## Screening of gallium-doped crystals for a target maximum gap near the Fermi level

Using VASP and PBEsol, the maximum gap near the Fermi level of 10 gallium-doped crystals is calculated one candidate at a time until a value of 3.595 eV within 0.100 eV is found. Earlier calculations give the distance to the site's neighbours of every candidate, as listed in the following table.

\begin{tabular}{lrrr}
\hline
candidate & crystal structure & defect & mean distance to neighbours (Å) \\
\hline
Sn2TiO4 & P4\_2/mbc & Ga-doped, cell of 28 atoms & 2.01 \\
LiInSi2O6 & C2/c & Ga-doped, cell of 40 atoms & 1.82 \\
Zn3CdTe2Se2 & Pm & Ga-doped, cell of 32 atoms & 2.66 \\
Sc3AlInN5 & Cm & Ga-doped, cell of 30 atoms & 2.20 \\
ZnO & rock salt & Ga-doped, cell of 32 atoms & 2.04 \\
Si2GeN4 & Pm & Ga-doped, cell of 28 atoms & 1.87 \\
MgZn3O4 & P3m1 & Ga-doped, cell of 48 atoms & 1.89 \\
TiO2 & I4\_1/amd & Ga-doped, cell of 30 atoms & 1.97 \\
SnC3O8 & C2 & Ga-doped, cell of 24 atoms & 1.89 \\
GeSn3O8 & Pmmm & Ga-doped, cell of 24 atoms & 2.02 \\
\hline
\end{tabular}

A trend is known from earlier results for gallium-doped crystals: a larger distance to the site's neighbours mostly goes with a smaller maximum gap near the Fermi level. It is applied here to guide the choice.

Calculation of the first candidate, Ga-doped TiO2, yields 2.268 eV. As the last value lies below the target, Ga-doped LiInSi2O6, with a smaller distance to the site's neighbours of 1.82 Å, follows. It yields 3.518 eV. The crystal sought is thereby found, and no further candidates are examined.